Which of 10 crystals of two elements has an effective electron mass of 0.110 mₑ, to within 0.020 mₑ? The effective electron mass is calculated for one candidate at a time, with r2SCAN in GPAW. The geometries come from an earlier relaxation with PBEsol. For each candidate the minimum direct gap is known from earlier work, and the values are shown below.

| candidate | structure | minimum direct gap (eV) |
|---|---|---|
| ZnO | wurtzite | 1.232 |
| AlN | wurtzite | 4.906 |
| BaO2 | I4/mmm | 2.621 |
| CaCl2 | Pnnm | 6.049 |
| CdSe | wurtzite | 1.129 |
| Si5Ge3 | Amm2 | 0.812 |
| CdF2 | fluorite | 4.222 |
| CdTe | wurtzite | 1.300 |
| PbF2 | P4_12_12 | 4.756 |
| CdS | wurtzite | 1.650 |

To guide the choice, we rely on earlier results for crystals of two elements: where the minimum direct gap is larger, the effective electron mass is mostly larger as well.

The search begins with CdF2, for which the result is 0.393 mₑ. This is too high, so the next candidate should have a smaller minimum direct gap: BaO2, with 2.621 eV. It gives 0.537 mₑ. The rule of thumb fails here: BaO2 lies further from the target than before. The minimum direct gap is not all that counts, and the search continues. Since the value is too high, we try CdSe, whose minimum direct gap is smaller at 1.129 eV. The result is 0.099 mₑ. The result for CdSe, 0.099 mₑ, is close enough to 0.110 mₑ, and the search ends after three runs.